In this exercise, the pressure is varied until the minimum direct gap of LiBS2 (R3m) lies within 0.010 eV of 1.885 eV. The minimum direct gap is calculated with mBJ in VASP. Structures were not relaxed with the method used here but earlier, with PBE. For this exercise, the available settings are limited to 0, 2, 4, 6 and 8 GPa.

The first run, at 0 GPa, gives 1.736 eV. Since the starting setting was an extreme one and its result came out too low, the search can only move in one direction. Trying 4 GPa gives 1.890 eV. This result lies within the tolerance, and the search ends here.